The search covers 8 crystals that contain aluminium for a shear modulus of 31.05 GPa, within 2.00 GPa. Each candidate is run separately with MACE-MPA-0 in MACE. Earlier calculations give the mean nearest-neighbour distance of each candidate:

| candidate | structure | mean nearest-neighbour distance (Å) |
|---|---|---|
| Al6Cu5Ag | Pmmm | 2.62 |
| AlIn3O6 | R3 | 2.01 |
| Ti2AlCu | I4/mmm | 2.76 |
| Sc4Al3Cu | Im-3m | 2.91 |
| Al2CoNi | P2_1 | 2.40 |
| Mn4AlGaB4 | Cmmm | 2.01 |
| Al3Ga2SbAs4 | R3m | 2.49 |
| ZnAl2Ga2CdO8 | Imm2 | 1.97 |

Earlier results for crystals that contain aluminium show that a larger mean nearest-neighbour distance mostly goes with a lower shear modulus, which guides the choice. First candidate: Al6Cu5Ag, with a shear modulus of 24.27 GPa. To go up, the next choice is Al2CoNi, whose mean nearest-neighbour distance of 2.40 Å is smaller. It gives 82.54 GPa. A straight line through the last two results puts the target at a mean nearest-neighbour distance of about 2.59 Å. Of those left, Al3Ga2SbAs4 comes nearest (2.49 Å) and gives 30.89 GPa. This is the crystal that was wanted, and the search ends.